Among 11 crystals of three elements, we look for a shear modulus of 202.88 GPa, within 7.00 GPa. One candidate at a time, PET-OMAD-S calculations in UPET give the shear modulus. Previous calculations supply the mean nearest-neighbour distance for all candidates. We list them here.

```
candidate  structure  mean nearest-neighbour distance (Å)
TaSiGe        P4/nmm                                 2.60
Mg3BeSe4       P-43m                                 2.38
Ta2NbC3        P-3m1                                 2.21
Hf3NbB8       P6/mmm                                 2.02
CuAsS2          P3m1                                 2.30
HfInC2          P2/m                                 2.31
In3Au2Bi         R3m                                 2.85
GaSn2N      P6_3/mmc                                 2.59
Ti3C2N          Immm                                 2.12
Ti4NbN5         R-3m                                 2.11
WMoC2          P-3m1                                 2.19
```

For crystals of three elements, earlier results link a larger mean nearest-neighbour distance to a lower shear modulus in most cases, and we pick candidates accordingly. We start with In3Au2Bi, which gives 11.43 GPa. The result is too low. Next comes HfInC2, whose mean nearest-neighbour distance is smaller at 2.31 Å, and it yields 86.98 GPa. Since the value is too low, we try Hf3NbB8, which has a smaller mean nearest-neighbour distance (2.02 Å). It gives 204.78 GPa. The search therefore ends with this crystal as the one we are looking for.